Calculations with PET-OMAD-S, run in UPET, were used to find the share of Ga replaced by Al that brings the density of Ga2O3 (C2/m) to 5.910 g/cm³, allowing a deviation of 0.100 g/cm³. For this question the available runs cover 0, 25, 50, 75 and 100 % only.

The search begins at 50 %, where the result is 4.764 g/cm³. The result is below what is sought. To learn which way the setting should change, a second calculation is done at 25 %, which gives 5.391 g/cm³.

Taking a straight line through the previous two runs, the target falls at about 4 %, and the closest setting that can be used, 0 %, produces 5.888 g/cm³. The value is close enough to the target of 5.910 g/cm³, which ends the search after three runs.

The table that follows lists each of these runs in turn, in the order they were made.

| share replaced (%) | density (g/cm³) |
|---|---|
| 50 | 4.764 |
| 25 | 5.391 |
| 0 | 5.888 |